### A crystal with the wanted elastic constant C44 among crystals that contain lutetium

The question was which of these 11 crystals that contain lutetium has an elastic constant C44 of 39 GPa, give or take 3 GPa. I ran the candidates one by one with SevenNet-0 in SevenNet 0.13.0. Here is the mean nearest-neighbour distance of each candidate from earlier calculations.

| candidate | structure | mean nearest-neighbour distance (Å) |
|---|---|---|
| Lu2NbVO8 | I-4 | 1.9050 |
| LuAl2BiO6 | P4/mmm | 2.0153 |
| Lu2GaInO6 | P-6m2 | 2.0715 |
| LuYO3 | R32 | 2.2193 |
| LiLuRhSb | F-43m | 2.8507 |
| LuYAl2O6 | P-3m1 | 1.9408 |
| LuSc3Al2Ga2O12 | R3 | 1.9580 |
| LaLuYAlO6 | R3 | 2.0708 |
| LuHS | P4/nmm | 2.4343 |
| LuCdSn | half-Heusler | 2.9708 |
| LuSc2AlO6 | P-6m2 | 2.0199 |

I chose by mean nearest-neighbour distance. In earlier results for crystals that contain lutetium, crystals with a larger mean nearest-neighbour distance mostly have a lower elastic constant C44.

1. I started with LuSc3Al2Ga2O12, which gave 76 GPa.
2. That is too high, so I picked a crystal with a larger mean nearest-neighbour distance: LuHS, at 2.4343 Å. It gave 40 GPa.

That matches 39 GPa within the tolerance. This is the one. It took two runs.